### Which of the crystals that contain germanium has the formation energy we want?

The search here runs through 13 crystals that contain germanium, looking for a formation energy of −0.706 eV/atom within 0.080 eV/atom. Each candidate is calculated in turn with PBEsol, using GPAW. Each candidate's volume per atom has been calculated before, and the values are listed below.

```
candidate	volume per atom (Å³)
TaNbGe2BiSb (Imm2)	19.275
Co2Ni2SiGe (Pm)	10.905
Ge2Pb3C (I-4m2)	26.645
Ge4SeS3 (Pmmm)	19.583
Ge5Pb3 (Cm)	27.340
PtGe3TeSe3 (P4/mmm)	20.903
GeO2 (P3_221)	13.644
PtGe4 (Ccce)	17.544
LaPd2Ge3 (P6/mmm)	18.546
ZrGeSn2O8 (Pm)	11.602
Ge7Sn (Pmm2)	24.316
TiPd4Ge (P-6m2)	14.767
Zr4Co7Ge6 (Im-3m)	13.896
```

Previous results offer a hint for crystals that contain germanium: where the volume per atom is larger, the formation energy is mostly higher too. Starting with Ge7Sn, the calculation gives 0.021 eV/atom. Since the value is above the target, Ge4SeS3 follows, its volume per atom of 19.583 Å³ being smaller. It returns −0.280 eV/atom. Joining the last two results with a straight line points to a volume per atom of roughly 12.884 Å³. That makes GeO2, with 13.644 Å³, the next choice. It returns −1.633 eV/atom. Going by a straight line through the last two results, the target should sit at a volume per atom of about 17.713 Å³. Next comes PtGe4 (17.544 Å³), giving −0.194 eV/atom. A straight line through the last two results puts the target at a volume per atom of about 16.156 Å³. Of the candidates left, TiPd4Ge comes nearest (14.767 Å³), and it gives −0.484 eV/atom. Above the target, then. Next in line is Zr4Co7Ge6, chosen for its smaller volume per atom of 13.896 Å³, and it gives −0.697 eV/atom. That matches the target of −0.706 eV/atom, so this crystal is the one sought.